The biaxial strain in the (001) plane at which TaNb3VN5 (Cm) has a volume per atom of 10.25 Å³ (tolerance 0.03 Å³) is determined from a series of PBEsol calculations with VASP. Calculations are available only at -3.6, -2.4, -1.2 and 0 %.

At −2.4 %, the calculation yields 9.89 Å³.

It is known that stretching a crystal usually gives it more volume. As the value so far is too low, the search continued with −1.2 %. The result was 10.06 Å³.

The straight line through the previous two results meets the target at roughly +0.1 %, so the next run is at 0 %, the closest setting available. It gives 10.24 Å³.

The deviation from the target 10.25 Å³ is within the tolerance, so the search stops here.